Which strain along [001] under uniaxial stress gives Zr2CN (P4/mmm) a transverse strain of -0.518 %, to a tolerance of 0.060 %? Runs with MACE-MPA-0 in MACE settle the question. Runs can be performed only at -3, -1.5, +1.5 and +3 %.

Starting at -3 %, one obtains 0.588 %.

The search has so far produced a value that is too high. Because a crystal that is stretched in one direction usually shrinks across it, it proceeds to +1.5 %, where the result is -0.272 %.

Drawing a straight line through the two latest results gives roughly +2.8 %. The run is made at +3 %, the nearest available, and returns -0.521 %.

This falls within the tolerance of the target, so the search ends.

The runs described above are listed below in the order in which they were carried out.

| strain (%) | transverse strain (%) |
|---|---|
| -3 | 0.588 |
| 1.5 | -0.272 |
| 3 | -0.521 |